## Selecting from crystals that contain silicon by density

Among 10 crystals that contain silicon, we seek one whose density is 3.47 g/cm³, to within 0.10 g/cm³. Runs in LAMMPS with Tersoff give the density candidate by candidate.

Already known for each candidate is the mean atomic mass, listed here:

```
candidate  structure  mean atomic mass (u)
SiGe7             R3                 67.06
SiGe            Iba2                 50.36
Si7C5           P3m1                 21.39
Si3Ge2          Imm2                 45.90
Si2Ge           Imm2                 42.93
SiO2            P2_1                 20.03
Si3C            Fmm2                 24.07
SiC7           P-43m                 14.02
SiO2            Ima2                 20.03
SiGe7          P-43m                 67.06
```

The choice follows a trend seen in earlier results for crystals that contain silicon. Those with a higher mean atomic mass mostly have a higher density.

1. The first candidate is SiGe, with a density of 4.27 g/cm³.
2. The result exceeds the target. We move to a lower mean atomic mass and pick Si2Ge (42.93 u), which gives 3.42 g/cm³.

That is within the tolerance, so this crystal is the one sought. The search stops here.